Matching a wanted bulk modulus within crystals that contain aluminium: a computational search

This search covers 14 crystals that contain aluminium and targets a bulk modulus of 121 GPa within 5 GPa. The bulk modulus is calculated for each candidate in turn, with MACE-MPA-0 in MACE 0.3.16. Earlier calculations give the volume per atom of each candidate, listed below.

| candidate | structure | volume per atom (Å³) |
|---|---|---|
| Na2AlInSi4O12 | C2 | 11.254 |
| GdAlGa2O6 | R3 | 10.664 |
| TiTaAl4Co6 | Pmm2 | 12.384 |
| GaAlAs2 | P3m1 | 23.617 |
| AlIn2SbP2 | Imm2 | 27.338 |
| AlFeBi2O6 | P4/mmm | 11.529 |
| NbAl5Ni4 | P4/mmm | 12.890 |
| AlIn3SbAsP2 | Cm | 27.825 |
| YAlRu3Si | P6_3/mmc | 16.534 |
| BaZrAl4Si3Ge | Pm | 21.176 |
| AlFe2W | Heusler | 12.421 |
| Al3SbAsP | P3m1 | 24.206 |
| AlAuS2 | R-3m | 19.903 |
| AlCoCu | I4mm | 11.819 |

Since earlier results for crystals that contain aluminium mostly pair a larger volume per atom with a lower bulk modulus, we choose candidates accordingly.

Al3SbAsP comes first, and its bulk modulus is 72 GPa. The value is too low, and AlAuS2, having a smaller volume per atom of 19.903 Å³, is therefore examined. It gives 82 GPa. Since the value falls short, we try YAlRu3Si, whose volume per atom is smaller at 16.534 Å³. It gives 159 GPa. After three runs, the search ends without a match. The results so far, together with the rule guiding the search, place the wanted volume per atom between 16.534 Å³ and 19.903 Å³, but none of the untried candidates falls in that range. The closest result was that of YAlRu3Si, at 159 GPa.